Calculations with PBE+D3(BJ) in GPAW are made one candidate at a time, to find which of 15 films with (10-10) faces has an electron affinity of 1.334 eV, within 0.100 eV. The structures themselves come from an earlier relaxation with PBEsol.

Earlier calculations already give the band gap of each candidate, as the table shows.

\begin{tabular}{lrrr}
\hline
candidate & crystal structure & film & band gap (eV) \\
\hline
ZnTe(10-10) & – & 7 Å, Te at the surface & 1.83 \\
Mg4CdO5(10-10) & – & 14 Å, Cd at the surface & 1.53 \\
Cd4TeSe3(10-10) & – & 15 Å, Te at the surface & 0.69 \\
BP(10-10) & wurtzite & 16.5 Å & 0.42 \\
Sr2MgH6(10-10) & P-3m1 & 18.7 Å & 1.66 \\
LiGaS2(10-10) & P-3m1 & 9.2 Å & 1.63 \\
CdSe(10-10) & – & 15 Å, Se at the surface & 1.11 \\
CdTe(10-10) & wurtzite & 11.9 Å & 1.29 \\
Li2HCl(10-10) & R-3m & 5.8 Å & 4.08 \\
ZnS(10-10) & wurtzite & 13.1 Å & 2.32 \\
KMgSb(10-10) & P6\_3mc & 4.2 Å & 0.87 \\
MgO(10-10) & – & 14 Å, Mg at the surface & 2.94 \\
Cd4Se3S(10-10) & – & 15 Å, S at the surface & 1.18 \\
GaSb(10-10) & wurtzite & 7.5 Å & 0.53 \\
MgSe(10-10) & wurtzite & 11.0 Å & 2.68 \\
\hline
\end{tabular}

Earlier results for films with (10-10) faces show that those with a larger band gap mostly have a smaller electron affinity, which helps guide the choice.

The first candidate is KMgSb(10-10), and its electron affinity comes out as 2.594 eV. Above the target, then. Next in line is ZnTe(10-10), chosen for its larger band gap of 1.83 eV, and it gives 3.321 eV. With ZnTe(10-10), the value drifts away from the target despite the rule of thumb. So band gap is only part of the picture, and the search carries on. Since the value is above the target, Li2HCl(10-10) follows, its band gap of 4.08 eV being larger. It returns 1.276 eV. This crystal fits, and the search ends here.